Here, 12 crystals of space group C2/m are candidates for a formation energy of -1.926 eV/atom, with a tolerance of 0.060 eV/atom. Their formation energies are calculated singly with PET-MAD-S 1.6+D3(BJ), run in UPET, until one fits. As a guide, the following table gives the mean atomic mass of each crystal, already known.

```
candidate    mean atomic mass (u)
Nb2Sn3S10                      58
Bi2TeSe2                      141
Al4RuOs                        67
Y2Sc2InN5                      45
Li2ScBiS4                      50
Hf4TiSe10                     103
Li2LaBiS4                      61
Sr2InSbN4                      58
BiSbTe2Se                     133
Ti3Br4Cl2F6                    43
Li2YBiS4                       55
Li2InBiS4                      58
```

Among crystals of space group C2/m, previous calculations indicate that a higher mean atomic mass usually goes with a higher formation energy. This trend informs which candidate to examine next.

The first calculation, for Li2InBiS4, yields -1.067 eV/atom. Since the value is too high, the next candidate should have a lower mean atomic mass. Ti3Br4Cl2F6, with 43 u, gives -2.617 eV/atom. A linear estimate from the last two results gives a mean atomic mass of about 50 u. Li2ScBiS4 is nearest among those left. Its mean atomic mass is 50 u, and it gives -1.531 eV/atom. Linear estimation gives a mean atomic mass of about 47 u for the target. Among the candidates left, Y2Sc2InN5 lies nearest at 45 u, and its result is -1.725 eV/atom. After four runs, the search closes without a match. Taken together with the rule that guided it, the results point to a crystal whose mean atomic mass lies between 43 u and 45 u, yet none of the remaining candidates falls in that range. The nearest result was that of Y2Sc2InN5, at -1.725 eV/atom.